**How the biaxial strain in the (001) plane can bring TiV4Si3 (I4/mcm) to a wanted strain normal to the plane**

The aim of this part is to find the biaxial strain in the (001) plane at which the strain normal to the plane of TiV4Si3 (I4/mcm) reaches 2.53 %, to within 0.20 %, using r2SCAN calculations in the unnamed plane-wave code. Only the settings -3, -1.5, +1.5 and +3 % were available for the runs.

At +1.5 %, the first calculation gives -0.88 %.

Physics gives a clear hint here: a crystal that is stretched in a plane usually gets thinner across it. With the value too low, the next setting to try was -1.5 %, and it produced 1.11 %.

According to a straight line through the last two points, the target lies at about -3.6 %. The nearest setting that can be used is -3 %, which gives 2.56 %.

That is within the tolerance, so this run concluded the search.